Dependence of the shear modulus of ScN (rock salt) on share of Sc replaced by Al

For ScN (rock salt), the share of Sc replaced by Al was sought at which the shear modulus equalled 194 GPa to within 3 GPa. The shear modulus was calculated with PBEsol using Quantum ESPRESSO. Only the settings 0, 25, 50, 75 and 100 % were accessible to the calculations.

At 100 %, the initial calculation yielded 227 GPa. Because the opening run sat at an extreme of the range and its result exceeded the target, the search continued from the one side left open. Setting 75 % was tried next and yielded 195 GPa. This met the target of 194 GPa within the tolerance, and no further runs were made.